Using UPET 0.3.1 with PET-OMat-S, we search for the thickness of a film with (100) faces giving Ti3Cr2N5 (C2/m) a mean nearest-neighbour distance of 1.957 Å, within 0.005 Å. Any run has to use one of 4.3, 8.5, 12.8 and 17 Å.

At 17 Å, the first result is 1.999 Å.

Since the opening run used a limiting setting and its value was too high, only one side is left to try. Running 8.5 Å next gives 1.954 Å. This lies within the tolerance of the target, so the search ends after two runs.